The aim is to find the share of P replaced by As at which Al2Ga3P5 (Cm) has a volume per atom of 20.530 Å³ (tolerance 0.100 Å³). Calculations were run with PBE+D3(BJ) in GPAW. The available settings are limited to 0, 40, 60, 80 and 100 %.

At 40 %, the starting point, the result is 21.477 Å³. Being too high, the first result leaves the direction open. A second run at 80 % returns 22.499 Å³. From a linear estimate the target should lie at roughly 3 %. The run is made at 0 %, the closest available setting, and returns 20.515 Å³. As this is close enough to the target of 20.530 Å³, no further runs were needed.